For BAs (zinc blende), the question is which biaxial strain in the (111) plane brings the volume per atom to 14.190 Å³, within 0.060 Å³. This is answered by calculations with PBE+D2 in Quantum ESPRESSO. Runs are limited to -2.4, -1.2, 0, +1.2 and +2.4 %, and no intermediate settings are available.

At -2.4 %, the starting point, the result is 13.027 Å³.
So far the value is too low. It is known that stretching a crystal usually gives it more volume. The search therefore moves to 0 %, which gives 13.605 Å³.
Drawing a straight line through the two most recent points gives about +2.4 % for the target. The closest setting we can use is +2.4 %, and it yields 14.199 Å³.
With this, the target of 14.190 Å³ is met within the tolerance, and the search stops here.